Which of 11 crystals that contain aluminium has a refractive index at 193 nm of 2.180, within 0.040? The refractive index at 193 nm is calculated with PBEsol in VASP 6.6.1, one candidate at a time.

Previously calculated band gap per candidate:

| candidate | structure | band gap (eV) |
|---|---|---|
| AlCuO2 | R3m | 0.00 |
| AlN | wurtzite | 4.11 |
| NaAlAgBS4 | I-4 | 2.25 |
| AlAgO2 | R3m | 0.00 |
| Na3Al2AgB2S8 | C2 | 2.46 |
| Al6AsN5 | P31m | 2.74 |
| Al3GaTe2Se2S2 | P1 | 1.77 |
| AlAuO2 | R3m | 0.00 |
| Al2TeSeS | Cc | 2.45 |
| LiAlO2 | R3m | 2.00 |
| AlAgS2 | Amm2 | 0.00 |

Guide for the search: among crystals that contain aluminium, the band gap and the refractive index at 193 nm have mostly risen together in earlier results, a larger band gap going with a higher refractive index at 193 nm.

The first crystal calculated is NaAlAgBS4, giving 2.421.

That is above the target. Moved to a smaller band gap with Al3GaTe2Se2S2, at 1.77 eV. Result: 1.927.

From a linear estimate the target should lie at a band gap of about 2.02 eV. The nearest candidate still untried is LiAlO2, at 2.00 eV, which gives 2.188.

This crystal meets the target of 2.180. Search ended after three runs.